The aim was to find which of 13 crystals that contain iridium has a volume per atom of 18.63 Å³ to within 0.50 Å³. Candidates were calculated one after another with VASP 6.6.1 at the PBE+U level. Values of the mean atomic mass, available for all candidates beforehand, are collected below.

```
candidate,mean atomic mass (u)
Mg2NiIrO6 (P2_1/c),40
ZnCoIrO4 (P4_122),54
Eu5Ir3Pb2 (I2_13),175
Gd3Cd8Ir4 (Fm-3m),143
Sr3CrIr2O9 (Cmcm),56
GdAl8Cd2Ir2 (Cmcm),76
Ca7NiIr2O12 (R32),42
CoIr2O6 (C2/c),60
Ca2CrIrO6 (P-1),42
CaCo3Ir4O12 (Im-3),59
Gd2Ir3Pb5 (Cmc2_1),193
Gd2NiIr5C2 (P4/mbm),136
Ba2CrIrO6 (Fm-3m),61
```

The choice of the next candidate was based on earlier results for crystals that contain iridium, according to which a higher mean atomic mass is mostly accompanied by a larger volume per atom.

Initially, Gd2NiIr5C2 was calculated, and its volume per atom was found to be 14.28 Å³. This result is too low, so a crystal with a higher mean atomic mass was chosen next: Eu5Ir3Pb2, whose mean atomic mass is 175 u. It gave 28.23 Å³. A straight line through the last two results put the target at a mean atomic mass of about 148 u. Of the candidates left, Gd3Cd8Ir4 came nearest, at 143 u, and gave 20.87 Å³. The search was ended without a match after three runs. From the results obtained and the rule used to guide the search, the wanted crystal would be expected to have a mean atomic mass between 136 u and 143 u, but none of the untried candidates falls within this interval. The closest value was found for Gd3Cd8Ir4, at 20.87 Å³.